# Finding the right biaxial strain in the (0001) plane for a chosen Fermi velocity in LaHg2 (P6/mmm)

The aim is to find the biaxial strain in the (0001) plane that gives LaHg2 (P6/mmm) a Fermi velocity of 4.736 ×10⁵ m/s, within 0.030 ×10⁵ m/s. This is worked out with a series of calculations using r2SCAN in VASP 6.6.1. The choice is limited to the settings that can actually be calculated, namely -3, -2, -1 and 0 %.

We start at 0 % and get 5.185 ×10⁵ m/s. The opening run sat at one end of the range of settings, and its value was too high. With only one direction left to explore, we move to -1 %, which produces 4.944 ×10⁵ m/s. Drawing a straight line through the last two results puts the target near -1.9 %. We take -2 %, the closest setting on offer, and get 4.741 ×10⁵ m/s. This meets the target of 4.736 ×10⁵ m/s within the tolerance, so no further runs are needed. In all, the search took three runs.

Here is the full list of runs, set out in the order in which they were made.

| strain (%) | mean Fermi velocity (×10⁵ m/s) |
|---|---|
| 0 | 5.185 |
| -1 | 4.944 |
| -2 | 4.741 |